At what biaxial strain in the (0001) plane does the in-plane stress of BiSe (P-3m1) come to 0.650 GPa, within 0.100 GPa? Calculations with PBE+D3(BJ) in CP2K answer this. The runs are restricted to -1.6, -0.8, +0.8 and +1.6 %.

Initially, at -0.8 %, the value is -0.646 GPa.

It is known that more stretching needs more tensile stress. As the value obtained so far is too low, +0.8 % is chosen next and yields 0.637 GPa. The target of 0.650 GPa is thus met within the tolerance.